Of 13 crystals of space group P4/mmm, one was sought with a density of 9.43 g/cm³, within 0.60 g/cm³. The density was calculated candidate by candidate, using PET-MAD-S 1.6 in UPET.

The mean atomic mass of each candidate was already known:

| candidate | mean atomic mass (u) |
|---|---|
| AgAu | 152.4 |
| TiTaCN | 63.7 |
| Hf5Nb3C8 | 79.2 |
| NaLaZr2O6 | 44.0 |
| CuPt2W | 159.4 |
| Rb2SrZnF6 | 43.8 |
| CuMo | 79.7 |
| ZrNbCN | 52.5 |
| Ba4Ti5PbO15 | 49.4 |
| Rb2CaZnF6 | 39.0 |
| BaCaNb2O6 | 45.9 |
| CuIr2W | 158.0 |
| ScP2S4I | 45.3 |

Among crystals of space group P4/mmm, a higher mean atomic mass had mostly gone with a higher density in earlier results. The search was steered by this. Started with Rb2SrZnF6, which gave 4.12 g/cm³. Too low, so a crystal with a higher mean atomic mass was taken next: CuMo (mean atomic mass 79.7 u). It gave 9.66 g/cm³. The value fell within the tolerance, so the search ended with this crystal.